The search seeks, among 12 crystals of space group Imm2, one with a maximum zone-centre phonon frequency without LO shift of 290.5 cm⁻¹ to within 10.0 cm⁻¹, calculating each candidate in turn with PBEsol in GPAW.

The volume per atom of each candidate, known from earlier calculations, is listed below.

| candidate | volume per atom (Å³) |
|---|---|
| CsTlP2S6 | 26.8 |
| Al3Sb2As | 26.9 |
| Al3SbAsP | 24.0 |
| Al2InAsP2 | 22.8 |
| In3SbAsP | 29.0 |
| In5Sb2As3 | 30.4 |
| TaNbC2 | 11.3 |
| In3Sb2P | 31.0 |
| CdHg2Te2S | 31.1 |
| Cd2HgSe2S | 27.2 |
| Si4GeSn | 22.7 |
| ZnCd2Te3 | 31.7 |

For crystals of space group Imm2, earlier results indicate that the maximum zone-centre phonon frequency without LO shift mostly falls as the volume per atom rises: a larger volume per atom usually means a lower maximum zone-centre phonon frequency without LO shift. This informs the selection.

The first candidate, Al3Sb2As, gives a maximum zone-centre phonon frequency without LO shift of 342.9 cm⁻¹. To lower the result, In3SbAsP, with a larger volume per atom of 29.0 Å³, is calculated next: 287.6 cm⁻¹. It is thus the crystal sought, found after two runs.